# A target maximum zone-centre phonon frequency without LO shift among crystals that contain aluminium

Among 14 crystals that contain aluminium, we look for one with a maximum zone-centre phonon frequency without LO shift of 275 cm⁻¹ within 20 cm⁻¹, calculating the maximum zone-centre phonon frequency without LO shift with SevenNet-l3i5 in SevenNet for one candidate at a time.

For each candidate, the volume per atom is already known from earlier calculations:

```
candidate    structure  volume per atom (Å³)
Al2GaSb3         I-4m2                30.065
NbAlO4           I-4m2                11.912
CaHfAl2O6        I-42m                 9.910
AlSn2BiO6        Fm-3m                13.130
Al2Sb4As3P3       P3m1                29.858
LuAlGa2O6           R3                10.429
TiTaAl2           Pmmm                16.522
Al7Co4Rh          Pmmm                14.962
Al3NiPtIr         P4mm                13.637
AlGa3Sb3N         P3m1                25.135
AlNO4           P6_3mc                15.329
Al2CuAgO4        P-6m2                10.841
Ta2Al3Ir      P6_3/mmc                15.574
AlGaCu2O4         C2/m                10.774
```

For crystals that contain aluminium, earlier results link a larger volume per atom to a mostly lower maximum zone-centre phonon frequency without LO shift, and the search relies on this link.

We begin with Al7Co4Rh, which gives 424 cm⁻¹. The value exceeds the target, so we move to TiTaAl2, whose volume per atom of 16.522 Å³ is larger. It gives 310 cm⁻¹. This is too high, so we turn to a crystal with a larger volume per atom: Al2Sb4As3P3, with 29.858 Å³, which gives 429 cm⁻¹. For Al2Sb4As3P3, the result departs from the target despite the rule of thumb. The volume per atom alone does not determine the outcome. To bring the result down, we take a crystal with a larger volume per atom, namely Al2GaSb3 at 30.065 Å³. Its result is 285 cm⁻¹. The value lies within the tolerance, so this is the crystal in question and no further candidates need checking.